Question: which pressure brings the lattice parameter c of K4CdAs2 (R-3m) to 26.907 Å, within 0.100 Å? Method: r2SCAN in VASP 6.6.1. The settings that can be computed are 0, 2, 4 and 6 GPa.

The search starts at 0 GPa. The result there is 27.849 Å. A value that is too high calls for a change of setting. It is known that pressure usually shortens the lattice parameters. This points to 2 GPa. With 2 GPa, the value is 27.097 Å.

Not far enough yet. The next setting is 6 GPa, further in the same direction. It gives 26.124 Å. Since the target falls between the values at 2 GPa and 6 GPa, the next setting is 4 GPa. It gives 26.564 Å. The target of 26.907 Å is bracketed by 2 GPa and 4 GPa. These are adjacent settings. Neither result lies within the tolerance. 2 GPa gives the closest value, 27.097 Å. On a straight line between the two, the target is reached at about 2.7 GPa.